Problem: which of 15 crystals of space group C2/m has a shear modulus of 44.30 GPa, within 5.00 GPa? The shear modulus is calculated with SevenNet-l3i5 in SevenNet 0.13.0, one candidate at a time.

Previous calculations provide the volume per atom of all candidates. They are collected in the following table.

| candidate | volume per atom (Å³) |
|---|---|
| Y6AlN7 | 14.104 |
| HfTi2C3 | 11.027 |
| Sr4ScNbO8 | 15.195 |
| LaInCu2O4 | 16.230 |
| Sr2HfMoN4 | 13.808 |
| Ba4Co2P3Cl3 | 28.695 |
| ZrTiMo2C4 | 11.005 |
| Li3La2YO6 | 17.226 |
| AgIrRu2 | 14.936 |
| Sn5SeS4 | 25.486 |
| BaAl2Ga2 | 23.430 |
| Sr2PtSeO6 | 15.364 |
| CrCo2Se4 | 17.461 |
| ZnSiO3 | 9.825 |
| Au2PdPt12 | 16.000 |

Within crystals of space group C2/m, earlier results show that candidates with a larger volume per atom mostly have a lower shear modulus. The next candidate is chosen accordingly.

We start with Y6AlN7. The result is 94.42 GPa. Too high, so a larger volume per atom is chosen: CrCo2Se4, at 17.461 Å³. Result: 39.96 GPa. The result is within the tolerance, so this is the crystal that was looked for.